### Tuning the transverse strain of ZrTi2PdSi4 (Pm) by strain along [010] under uniaxial stress

Calculations with PET-MAD-S 1.6, run in UPET 0.3.1, were set up to find the strain along [010] under uniaxial stress at which the transverse strain of ZrTi2PdSi4 (Pm) reached 0.79 %, give or take 0.10 %. Only a fixed set of settings was available for the simulations: -3, -1.5, +1.5 and +3 %.

The first run, at -1.5 %, gave 0.49 %.

With the current value too low, the search drew on a basic fact: a crystal that is stretched in one direction usually shrinks across it. Following it, the next run was made at -3 % and gave 1.00 %. In the end the target of 0.79 % was bracketed but not met. The results for the neighbouring settings -3 % and -1.5 % both fell outside the tolerance, with -3 % nearer at 1.00 %. Joining them with a straight line gave an estimate of about -2.4 % for the point where the target would be reached.